Finding the pressure at which ZrGe2SnO6 (R3m) reaches a target mean nearest-neighbour distance

This search varies the pressure for ZrGe2SnO6 (R3m) until its mean nearest-neighbour distance comes within 0.0010 Å of 1.9688 Å. Each run uses PET-MAD-S 1.6 in UPET 0.3.1. Runs are possible only at 0, 3, 6 and 9 GPa.

Starting at 0 GPa, the calculation returns 1.9855 Å.

The current result is too high. It is known that pressure usually brings the atoms closer together. This points to 6 GPa, which gives 1.9725 Å.

A straight line through the last two runs reaches the target near 7.7 GPa. The nearest available setting is 9 GPa, which gives 1.9654 Å.

The target, 1.9688 Å, falls between two neighbouring settings, 6 GPa and 9 GPa. Neither result lies within the tolerance, so no setting fits. 9 GPa comes nearest with 1.9654 Å. By linear interpolation, the target corresponds to about 7.6 GPa.